Among 12 crystals of space group P4/mmm, one is sought whose density equals 9.541 g/cm³ to within 0.400 g/cm³. Calculations with SCAN in VASP 6.6.1 are made for a single candidate at a time. The candidates, with their previously known mean atomic masses, are these:

```
candidate   mean atomic mass (u)
TiAlPt2                   116.25
SnPb3Te3Se                150.26
TaCo2Cu                    90.59
Hf2InAuO6                  76.48
TiAl5Cu                    35.19
CsPbI2Br                  134.76
Sr2TiNbO6                  41.20
CsGeI2Br                  107.85
TiAl5Co                    34.53
TiAl5Rh                    40.81
ZrAl2PbO6                  44.84
TiAl5Ir                    53.57
```

For crystals of space group P4/mmm, previous results indicate that the density is mostly higher where the mean atomic mass is higher, and the search makes use of this. The first candidate is ZrAl2PbO6, whose density comes out at 7.394 g/cm³. The result lies below the target. The next choice, Hf2InAuO6, has a higher mean atomic mass of 76.48 u and gives 9.812 g/cm³. With this the search is complete after two runs: this is the crystal required.